Among 12 crystals that contain oxygen, we look for one whose band gap equals 3.7 eV within 0.1 eV. VASP 6.6.1 calculates the band gap at the B3LYP level for one candidate at a time. The structures are relaxed with r2SCAN first and then used as they are.

We have the mean atomic mass for all candidates in advance, as listed here.

```
candidate           mean atomic mass (u)
CO2 (P6_222)                       14.67
La2TaNbO8 (C2)                     56.64
SrSnO3 (I4/mcm)                    50.87
Hf2TiMoO8 (Pmm2)                   52.40
Ti2GeSnO8 (P3)                     34.59
Sc2Sn2O7 (C2/m)                    39.94
ScNbPb2O6 (Amm2)                   64.83
ZrTiPb2O6 (P4mm)                   64.95
Zr2HfTiO8 (I-42m)                  44.73
Ba2TiSnO6 (P4/mmm)                 53.72
Sc2Si2O7 (C2/m)                    23.46
Si3GeO8 (Pmmm)                     23.74
```

For crystals that contain oxygen, earlier results link a higher mean atomic mass to a smaller band gap in most cases, and the search follows this trend.

First, Hf2TiMoO8 yields 2.5 eV.

The value undershoots, so we select Zr2HfTiO8, whose mean atomic mass of 44.73 u is lower. This gives 5.4 eV.

A straight line through the last two results puts the target at a mean atomic mass of about 49.23 u. The closest remaining candidate is SrSnO3, at 50.87 u, and it gives 3.7 eV.

That result matches the target within the tolerance, and this crystal is the one the search looks for.